## Tuning the mean nearest-neighbour distance of Ta3WS8 (Imm2) by biaxial strain in the (010) plane

Exercise: at which biaxial strain in the (010) plane does the mean nearest-neighbour distance of Ta3WS8 (Imm2) reach 2.4272 Å, within 0.0020 Å? Calculations with PBE+D3(BJ) in VASP answer this. The search is restricted to -2.4, -1.2, 0, +1.2 and +2.4 %, since no other settings can be run.

We begin at 0 % and obtain 2.4437 Å. Because stretching a crystal usually moves its atoms apart, a result that is too high calls for -2.4 % next. It gives 2.4283 Å. This lies within the tolerance, so the search ends after two runs.